It is to be determined which of 12 crystals of three elements reaches a shear modulus of 95 GPa, with a tolerance of 4 GPa. The calculations are run one candidate at a time in SevenNet, with SevenNet-0.

Values of volume per atom, known for each candidate from previous calculations, are summarised in the following table.

| candidate | structure | volume per atom (Å³) |
|---|---|---|
| MgGeO3 | R-3 | 10.10 |
| Si4Ge5Pb | Imm2 | 24.04 |
| Ga7As2P5 | R3m | 21.58 |
| ZrGeO4 | Cmmm | 11.50 |
| ZrTaSi4 | Pmma | 15.94 |
| CaSb2O6 | Fm-3m | 13.60 |
| BaZrN2 | R-3m | 16.27 |
| Pd6Si2Ge | P-6 | 14.92 |
| Ti2NbN3 | P-3m1 | 10.13 |
| AlAgO2 | R-3m | 11.41 |
| SiGe6Pb | Amm2 | 25.79 |
| LaY4As5 | R-3m | 25.79 |

For crystals of three elements, earlier results indicate that the shear modulus is mostly lower when the volume per atom is larger. This trend was applied when selecting candidates. SiGe6Pb is calculated first, and its shear modulus comes out as 11 GPa. With the result below the target, ZrGeO4 is calculated next, as its volume per atom of 11.50 Å³ is smaller. This yields 97 GPa. The target of 95 GPa is met within the tolerance, so this crystal is the one that was looked for.